Find the biaxial strain in the (0001) plane at which GaBP2 (P3m1) has a volume per atom of 15.76 Å³, within 0.02 Å³. The runs use PBEsol in ABINIT 10.8.3. Runs are possible only at -0.5, 0, +0.5 and +1 %.

A first run at 0 % yields 15.61 Å³. So far the result is too low, and stretching a crystal usually gives it more volume. This points to +0.5 %, which gives 15.75 Å³. This matches 15.76 Å³ within the tolerance, which ends the search.